The aim is to find, among 13 bismuth-doped crystals that contain sulfur, one with a substitution energy of 5.5 eV, within 0.2 eV. Candidates are calculated one at a time with rev-vdW-DF2 in VASP 6.6.1. Earlier calculations give the change in volume per atom for each candidate, as listed below.

```
candidate	crystal structure	defect	change in volume (%)
Sn4Se5S3	Cm	Bi-doped, cell of 24 atoms	0.9
GeSb2Te3S	R3m	Bi-doped, cell of 28 atoms	0.5
TaWSe3S	P3m1	Bi-doped, cell of 24 atoms	3.1
Sb2S3	Pnma	Bi-doped, cell of 40 atoms	1.9
TiPtSe2S2	P-3m1	Bi-doped, cell of 24 atoms	2.7
Hf2PtSe4S2	P3m1	Bi-doped, cell of 36 atoms	3.1
NbW2MoS8	Pmm2	Bi-doped, cell of 24 atoms	5.3
Pt5Se7S3	P3m1	Bi-doped, cell of 45 atoms	0.7
SnTeS	P3m1	Bi-doped, cell of 24 atoms	2.0
NbWMo2S8	Pmm2	Bi-doped, cell of 24 atoms	4.1
GeSnTeS	R3m	Bi-doped, cell of 28 atoms	1.7
Hf2Se3S	P3m1	Bi-doped, cell of 24 atoms	2.3
Mo2TeS3	P3m1	Bi-doped, cell of 24 atoms	-0.1
```

Earlier results for bismuth-doped crystals that contain sulfur show that those with a larger change in volume per atom mostly have a higher substitution energy, and this guides the choice.

1. For the first candidate, Bi-doped TiPtSe2S2, the result is 1.9 eV.
2. Since the result is too low, Bi-doped NbW2MoS8 is chosen for its larger change in volume per atom (5.3 %). It gives 5.5 eV.

Here the result falls within the tolerance, identifying this crystal as the one looked for.